### Locating the wanted minimum direct gap among crystals that contain nitrogen

Task: find which of 12 crystals that contain nitrogen has a minimum direct gap of 3.4 eV, within 0.1 eV. The minimum direct gap is calculated for one candidate at a time with r2SCAN in GPAW. The following mean nearest-neighbour distances come from earlier calculations on the candidates.

| candidate | mean nearest-neighbour distance (Å) |
|---|---|
| ScAlIn2N4 (Cm) | 2.01 |
| Zr2SN2 (P-3m1) | 2.27 |
| SrZn2N2 (P-3m1) | 2.23 |
| Al2InP2N (I-4m2) | 2.21 |
| TaNbN2 (Pc) | 2.21 |
| ScGa5N6 (P3m1) | 1.98 |
| LuAl3N4 (P3m1) | 1.92 |
| Al2GaBN4 (Pmm2) | 1.81 |
| SiGeN2O (Cc) | 1.70 |
| BN (wurtzite) | 1.56 |
| Al2GaN3 (P3m1) | 1.90 |
| AgNO3 (R-3c) | 1.50 |

For crystals that contain nitrogen, the minimum direct gap is mostly smaller where the mean nearest-neighbour distance is larger, according to earlier results. The next candidate is chosen on this basis. ScAlIn2N4 comes first and gives 1.8 eV. This is too low, so the next candidate has a smaller mean nearest-neighbour distance: Al2GaBN4, with 1.81 Å. It gives 3.6 eV. Linear estimate: mean nearest-neighbour distance of about 1.83 Å. Nearest remaining candidate: Al2GaN3 (1.90 Å), giving 3.6 eV. Next, with a larger mean nearest-neighbour distance: LuAl3N4 (1.92 Å), giving 3.4 eV. This crystal is the one sought, and the search ends.